NaPN2 (I-42d): band gap controlled by biaxial strain in the (001) plane

Which biaxial strain in the (001) plane gives NaPN2 (I-42d) a band gap of 4.541 eV, to within 0.020 eV? PBEsol runs in Quantum ESPRESSO 7.5 settle this. Runs are possible only at the following settings: 0, +1.5, +3 and +4.5 %.

The first run, at 0 %, gives 4.608 eV. Since the first run sat at one end of the range and came out too high, only the settings on the opposite side are left. +1.5 % is next and gives 4.542 eV. The target 4.541 eV is met within the tolerance, and the search ends.